Among 10 crystals of space group I4mm that contain nitrogen, one with a Young's modulus of 186.9 GPa (tolerance 4.0 GPa) is wanted. Candidates are calculated singly with SevenNet-0 in SevenNet. The table lists the formation energy of each candidate, taken from earlier calculations.

```
candidate   formation energy (eV/atom)
ZrHf2CN2                       -1.5361
ZrNbCrN3                       -0.9907
HfTa2Nb2N5                     -1.2098
YScInN3                        -1.1226
AlGaInN3                       -0.2764
ZrTiVN3                        -1.4188
ZrTiMoN3                       -1.1711
ZrTiCrN3                       -1.2469
Zr2HfCN2                       -1.5021
ZrHfTiN3                       -1.7555
```

For crystals of space group I4mm that contain nitrogen, earlier results link a higher formation energy to a lower Young's modulus in most cases. This trend guides which candidate is tried next.

1. The search begins with ZrHfTiN3, whose Young's modulus is 292.4 GPa.
2. Since the value is too high, we choose ZrNbCrN3, whose formation energy is higher at -0.9907 eV/atom. The result is 257.6 GPa.
3. Too high. The next candidate, AlGaInN3, has a higher formation energy of -0.2764 eV/atom and gives 187.9 GPa.

This is the crystal the search was looking for.